# Screening of crystals that contain nitrogen by band gap

Among 12 crystals that contain nitrogen, a crystal with a band gap of 5.073 eV, within 0.200 eV, is sought. Calculations with rev-vdW-DF2 in VASP are carried out for one candidate after another. Relaxation of the crystal structures had been carried out with PBEsol in advance.

The candidates are listed below together with their known mean atomic mass.

| candidate | structure | mean atomic mass (u) |
|---|---|---|
| Ge2SnN4 | R3m | 45.71 |
| YAlN2 | P3m1 | 35.98 |
| BN | wurtzite | 12.41 |
| AlBN2 | Pmc2_1 | 16.45 |
| ScAlN2 | R-3m | 24.99 |
| ScAlN2 | P-6m2 | 24.99 |
| ScInN2 | P-6m2 | 46.95 |
| ZrSiN2O | Cc | 32.66 |
| Si3Ge3N8 | Pm | 29.59 |
| ScIn5N6 | Cm | 58.59 |
| HfN | rock salt | 96.25 |
| Sc2GaN3 | P-3m1 | 33.61 |

In the earlier results for crystals that contain nitrogen, the band gap was mostly smaller for crystals whose mean atomic mass is higher. This trend guided the order in which candidates were examined.

The first candidate is Si3Ge3N8, and its band gap comes out as 3.132 eV.

With the result too low, BN is taken next, as its mean atomic mass of 12.41 u is lower. It gives 5.179 eV.

The target of 5.073 eV is matched within the tolerance by this crystal, and the search was closed after two runs.